**Identifying a crystal with a given effective electron mass among single layers that contain selenium**

To determine which of 9 single layers that contain selenium has an effective electron mass of 0.51 mₑ (tolerance 0.01 mₑ), successive r2SCAN calculations were performed in VASP, one candidate at a time. The geometries were taken from earlier relaxations performed with r2SCAN+D3(BJ). The minimum direct gap of each candidate, as obtained in earlier calculations, appears in the table below.

| candidate | minimum direct gap (eV) |
|---|---|
| MoSe2 | 1.572 |
| Bi2Te2Se | 1.475 |
| ZrSeS | 1.595 |
| W2Se3S | 1.738 |
| InSe | 2.414 |
| Mo2TeSe2S | 1.462 |
| WMoTeSe3 | 1.432 |
| GaSe | 2.580 |
| Hf3SeS5 | 2.107 |

In previous work on single layers that contain selenium, crystals with a larger minimum direct gap were found for the most part to have a smaller effective electron mass. This observation informed the order in which candidates were examined. The first candidate, Mo2TeSe2S, gave an effective electron mass of 0.55 mₑ. The result lies above the target. The next candidate, ZrSeS, has a larger minimum direct gap (1.595 eV) and gave 0.47 mₑ. Fitting a straight line to the last two results suggests a minimum direct gap of roughly 1.528 eV. MoSe2, at 1.572 eV, is the closest of the candidates left and gave 0.50 mₑ. This crystal thus satisfies the target of 0.51 mₑ and concludes the search.